**The biaxial strain in the (010) plane at which MgHfSi2O7 (C2) reaches a target minimum direct gap**

Using r2SCAN+D3(BJ)-ATM in the unnamed plane-wave code, we look for the biaxial strain in the (010) plane at which the minimum direct gap of MgHfSi2O7 (C2) comes to 5.393 eV, with a tolerance of 0.020 eV. For this question, the available settings are -2.4, -1.2, 0, +1.2 and +2.4 %, and we cannot compute any values in between.

The first run, at 0 %, gives 5.546 eV. Because the result is too high and one run gives no direction, we add a run at +2.4 %, which yields 5.645 eV.

A straight line through the last two runs reaches the target at about -3.7 %. The nearest available setting is -2.4 %, which gives 5.357 eV. With the target enclosed by the runs at -2.4 % and 0 %, we move to -1.2 % between them and find 5.458 eV. Settings -2.4 % and -1.2 % sit next to each other, and their results enclose 5.393 eV. Neither one is close enough, so the search ends without a match. The nearest result comes from -2.4 % (5.357 eV). Interpolating linearly between them gives about -2.0 %.

Here are all the runs described above, listed from first to last:

```
strain (%)  minimum direct gap (eV)
0                             5.546
2.4                           5.645
-2.4                          5.357
-1.2                          5.458
```